**Looking through crystals that contain arsenic to match a required density**

The task was to find which of 13 crystals that contain arsenic had a density of 4.55 g/cm³, within 0.10 g/cm³. The density was calculated with vdW-DF-C09 in SIESTA 5.4.2 for one candidate at a time.

The mean atomic mass of each candidate was already known and is listed in the following table.

| candidate | structure | mean atomic mass (u) |
|---|---|---|
| In6SbAsP4 | C222 | 84.12 |
| Li6NbAsO8 | P2 | 21.09 |
| GaInAs2 | P-4m2 | 83.60 |
| Li3As | Fm-3m | 23.94 |
| TaNb2AsO10 | Pm | 42.98 |
| Al2CuAsSe2 | I-4m2 | 58.40 |
| Al2AsP | P-4m2 | 39.96 |
| InAs | zinc blende | 94.87 |
| BaMnAsCl | Cm | 75.66 |
| Ga6SbAsP4 | C222 | 61.58 |
| Al6AsP5 | P3m1 | 32.64 |
| Lu2VAsS8 | I-4m2 | 61.02 |
| WAs2 | I4/mmm | 111.23 |

Since earlier results for crystals that contain arsenic mostly paired a higher mean atomic mass with a higher density, this was used to decide which candidate to try.

The first candidate was In6SbAsP4, with a calculated density of 5.00 g/cm³.

Because the result was too high, the search turned to a lower mean atomic mass. BaMnAsCl, with a mean atomic mass of 75.66 u, gave 4.54 g/cm³.

This crystal was therefore the one sought, found after two runs.